The question addressed here is which of 10 crystals of space group Pmmm has a bulk modulus of 131.2 GPa, within 7.0 GPa. The bulk modulus is calculated for one candidate at a time with PBEsol in VASP 6.6.1. Previous calculations have established the volume per atom of each candidate, and these values are summarized in the table.

```
candidate  volume per atom (Å³)
Ti2TaAl3                   16.0
AlNiCu                     13.9
NbCoIrRu                   13.5
HfNbB4                      9.4
FePd3                      14.0
TaCoIrRu                   13.6
YSc2AlN4                   11.3
FeCoPt2                    13.2
HfGeSn2O8                  11.6
Al5Ru                      14.9
```

For crystals of space group Pmmm, the bulk modulus has been found in most cases to decrease as the volume per atom increases, which informs the selection of the next candidate.

The initial candidate, HfNbB4, gives a value of 283.5 GPa. As the result is too high, NbCoIrRu is chosen next, its volume per atom of 13.5 Å³ being larger. It produces 301.1 GPa. For NbCoIrRu, the result moved away from the target in spite of the rule of thumb. Evidently the volume per atom is not all that matters, and further candidates are considered. Since the value exceeds the target, the search turns to a crystal with a larger volume per atom, namely Ti2TaAl3 (16.0 Å³). The result is 135.7 GPa. This crystal is therefore the one sought, and the search concludes.